The strain along [100] under uniaxial stress is sought at which the uniaxial stress of ZrHfAs2P2 (Pm) reaches 2.313 GPa, within 0.400 GPa. This is answered by calculations with PBE in VASP 6.6.1. The runs are limited to -2.4, -1.2, +1.2 and +2.4 %.

At −1.2 %, a first value of −2.155 GPa is obtained. The present value is too low. The side to search is set by a known relation: more stretching needs more tensile stress. Accordingly +1.2 % is used. It yields 2.071 GPa. The target of 2.313 GPa is therefore reached within the tolerance. The search stops here.